Choice of pressure for a target maximum zone-centre phonon frequency without LO shift in LiZnPS4 (I-4)

I ask at which pressure the maximum zone-centre phonon frequency without LO shift of LiZnPS4 (I-4) reaches 532.7 cm⁻¹, within 0.7 cm⁻¹, and answer it with PET-OMat-S calculations in UPET. Calculations can be done at 0, 0.5, 1 and 2 GPa and at no other settings.

The run at 0 GPa comes first and gives 525.0 cm⁻¹.

I began at an extreme setting, and the value came out too low. That leaves the settings on a single side, and of these I take 1 GPa next. The result is 532.7 cm⁻¹. That meets the target: at 1 GPa the value is 532.7 cm⁻¹, after two runs in all.